Using PET-MAD-S 1.6 in UPET 0.3.1, we calculate the elastic constant C44 of 12 crystals that contain barium in sequence until one reaches 77.4 GPa within 3.0 GPa. Earlier calculations give the mean nearest-neighbour distance of each candidate:

```
candidate                  mean nearest-neighbour distance (Å)
BaHfBiP (R3m)                                            2.903
BaI2 (fluorite)                                          3.593
BaCu2AsP (I4mm)                                          2.565
BaCaCl2F2 (R-3m)                                         2.736
Ba2MgWSe6 (Fm-3m)                                        2.732
BaSrMg4As4 (P-3m1)                                       2.809
BaSn2Sb2 (P-3m1)                                         3.059
BaLu2Hf (P-6m2)                                          3.268
BaNbO3 (cubic perovskite)                                2.221
BaCdCl2F2 (R-3m)                                         2.660
Ba2ZrPbO6 (P4/mmm)                                       2.282
BaF2 (fluorite)                                          2.680
```

Earlier results for crystals that contain barium show that a larger mean nearest-neighbour distance mostly goes with a lower elastic constant C44, which guides the choice of candidates.

We start with BaF2, which gives 30.2 GPa.

The result falls short of the target. We turn to Ba2ZrPbO6, whose mean nearest-neighbour distance is smaller at 2.282 Å, and obtain 76.5 GPa.

No further candidates need to be examined, since this crystal meets the tolerance.